Search over biaxial strain in the (100) plane for MnFe2Co (Cmmm): the net spin moment per atom should come to 1.79 μB within 0.01 μB. Calculations: PBEsol, GPAW. Runs are limited to 0, +1.5, +3 and +4.5 %.

Initial setting +3 % gives 1.82 μB.

This is too high, but one point gives no direction. Trying 0 %, which gives 1.76 μB.

From a linear estimate, the target lies at about +1.5 %. Running the nearest setting, +1.5 %: 1.79 μB.

This is within the tolerance, so the search ends.